The aim was to find the biaxial strain in the (10-10) plane that brings the volume per atom of HfSiO4 (P-6m2) to 22.49 Å³, within 0.03 Å³. I calculated it with PBEsol in CP2K. My runs can be set up at -2, -1, 0, +1 and +2 % and nowhere else.

My first run was at 0 %, and the result is 22.86 Å³. The current value is too high. From physics, stretching a crystal usually gives it more volume. The next setting is therefore -2 %, and there the value is 22.51 Å³. With this result the search is finished, after two runs in total.